A crystal with the wanted ionisation energy among films with (11-20) faces

This entry follows a search through 14 films with (11-20) faces for an ionisation energy of 4.0 eV, within 0.1 eV. Each candidate is calculated in turn with HSE06@PBE, using GPAW 26.7.0. The structures used here come from an earlier relaxation with PBEsol. Earlier calculations have already provided the band gap for all candidates. They are:

| candidate | crystal structure | film | band gap (eV) |
|---|---|---|---|
| AlGa2SbP2(11-20) | – | 8 Å, Sb at the surface | 1.5 |
| LuYO3(11-20) | P3m1 | 7.2 Å | 4.3 |
| MgCd2S3(11-20) | P3m1 | 4.1 Å | 3.5 |
| Si3Ge(11-20) | R3m | 7.8 Å, H-capped | 1.8 |
| ZnSe(11-20) | wurtzite | 8.0 Å | 3.2 |
| GaAlAs2(11-20) | – | 8 Å, As at the surface | 1.7 |
| MgZn2HgS4(11-20) | P3m1 | 3.9 Å | 3.5 |
| CdSe(11-20) | wurtzite | 4.3 Å | 3.0 |
| Zn2SeS(11-20) | P3m1 | 5.8 Å | 3.6 |
| LiAlS2(11-20) | P3m1 | 11.3 Å | 3.5 |
| AlAgO2(11-20) | R-3m | 4.3 Å | 2.8 |
| Li3N(11-20) | P6/mmm | 12.6 Å | 1.6 |
| HfSiC2(11-20) | R3m | 11.5 Å | 1.2 |
| GaInP2(11-20) | P3m1 | 6.0 Å | 1.7 |

Earlier results for films with (11-20) faces show that those with a larger band gap mostly have a higher ionisation energy. This helps decide which candidate to try next. We start with Si3Ge(11-20), which gives 5.0 eV. That is too high, so next comes a crystal with a smaller band gap: HfSiC2(11-20), at 1.2 eV. It gives 4.0 eV. That fits, so the search stops with this crystal.